**Finding the wanted band gap among films that contain gallium**

Among 9 films that contain gallium, I look for one with a band gap of 2.652 eV, within 0.060 eV, calculating one candidate at a time with PBEsol in Quantum ESPRESSO. The mean nearest-neighbour distance of each candidate is known from earlier calculations and appears in the table below.

```
candidate          crystal structure                     film  mean nearest-neighbour distance (Å)
Ga3As2P(100)                    Imm2                    4.0 Å                                2.337
GaAgTe2(110)                   I-42d                    8.9 Å                                2.621
Ga5Sb2P3(110)                      –  10 Å, Sb at the surface                                2.371
Ga5B2N7(110)                       –   11 Å, B at the surface                                1.770
Ga5As4P(11-20)                   R3m                    6.0 Å                                2.413
GaInBiSb(11-20)                  R3m                    6.8 Å                                2.739
GaIn4SbAs4(11-20)                R3m                    6.5 Å                                2.594
GaIn2As3(100)                  I-4m2                    8.4 Å                                2.539
LaGaO3(100)                        –    8 Å, O at the surface                                2.024
```

The choice follows a trend from earlier results for films that contain gallium: a larger mean nearest-neighbour distance mostly comes with a smaller band gap.

1. My first calculation is for GaIn2As3(100) and gives 0.816 eV.
2. Too low, so I move to a smaller mean nearest-neighbour distance. LaGaO3(100) has 2.024 Å and comes out at 2.675 eV.

This meets the target 2.652 eV within the tolerance, and the search ends with this crystal.